### Al2Pt (antifluorite): locating a target lattice parameter a as a function of share of Pt replaced by Zn

The share of Pt replaced by Zn at which the lattice parameter a of Al2Pt (antifluorite) reaches 5.9173 Å, within 0.0020 Å, is determined from HSE06 calculations performed with the unnamed code. Only the settings 0, 6.25, 12.5 and 25 % were accessible to the calculations.

At 0 %, a value of 5.9049 Å is obtained. The value from the first run at an extreme setting was found to be too low, which left settings on one side only. 12.5 % was taken next and gave 5.9119 Å. A linear estimate from the last two runs places the target near 22.1 %, so the closest available setting, 25 %, is used next and yields 5.9209 Å. No setting meets the tolerance. The neighbouring settings 12.5 % and 25 % give results either side of the target of 5.9173 Å, but neither lies close enough. The nearer is 25 %, with 5.9209 Å, and a straight line between the two results reaches 5.9173 Å at about 20.0 %.